This search looks for the strain along [0001] under uniaxial stress that brings the mean nearest-neighbour distance of Ti2CN (P3m1) to 2.136 Å, to within 0.001 Å, using PBE in Quantum ESPRESSO. Runs are available at -2.4, -1.2, 0, +1.2 and +2.4 % and at no other settings.

To begin with, a run at 0 % gives 2.131 Å. So far the result is too low. Physics offers a guide here: stretching a crystal usually moves its atoms apart. Following that hint, the next run uses +1.2 % and yields 2.136 Å. This is within the tolerance of the target value, so no further runs are needed.